For AlSiCN (P3m1), we are looking for the share of Al replaced by In that gives a volume per atom of 10.314 Å³ within 0.100 Å³. Each run is an r2SCAN calculation in VASP. For now, the set of settings we can run is limited to 0, 33.3, 66.7 and 100 %.

Starting from 33.3 %, we get 11.054 Å³. Too high so far. To see which way the value moves, we ran a second point at 100 % and got 12.614 Å³.

A straight line through the last two runs reaches the target at about 2 %. The nearest setting we can use is 0 %, which gives 10.372 Å³. With that inside the tolerance, we can stop. The search used three runs altogether.

All runs from this round are collected below, oldest first.

| share replaced (%) | volume per atom (Å³) |
|---|---|
| 33.3 | 11.054 |
| 100 | 12.614 |
| 0 | 10.372 |